Tuning the volume per atom of K4BrCl3 (R-3m) through the biaxial strain in the (0001) plane

We want to find the biaxial strain in the (0001) plane at which the volume per atom of K4BrCl3 (R-3m) reaches 32.329 Å³, within 0.040 Å³. To answer this, we run r2SCAN calculations in the unnamed code. Only the following settings can be computed: 0, +1, +2 and +3 %.

The first run, at +1 %, gives 32.623 Å³. The result is too high. Physics helps with the next choice here: stretching a crystal usually gives it more volume. Following this, we move to 0 %, which gives 32.330 Å³. That lies close enough to the target of 32.329 Å³, and the search is complete after two runs.